At which biaxial strain in the (0001) plane does the in-plane stress of HfSiC2 (P6_3mc) reach −4.74 GPa, within 0.40 GPa? We answer this with PBEsol calculations in the unnamed plane-wave code. Only the settings -1.6, -0.8, +0.8 and +1.6 % can be computed, and the search is restricted to them.

A first run at +0.8 % yields 2.11 GPa. Setting −1.6 % is tried next and gives −4.71 GPa. The choice follows from the last result being too high, since more stretching needs more tensile stress. This is within the tolerance, so the search stops here.